### Finding the biaxial strain in the (001) plane that gives NiIrSi2 (Pmn2_1) its target strain normal to the plane

At which biaxial strain in the (001) plane does the strain normal to the plane of NiIrSi2 (Pmn2_1) come to 2.983 %, within 0.300 %? We answer this with PBE runs in VASP 6.6.1. We can run the calculations only at -3, -1.5, +1.5 and +3 %.

We begin with +1.5 %, which yields -1.382 %. So far the value is too low, and a crystal that is stretched in a plane usually gets thinner across it. This points to -1.5 % as the next setting. It gives 1.431 %. We fit a straight line to the last two runs, which hits the target near -3.2 %. The run at -3 %, closest to that, gives 2.962 %. This is within the tolerance, so the search stops here.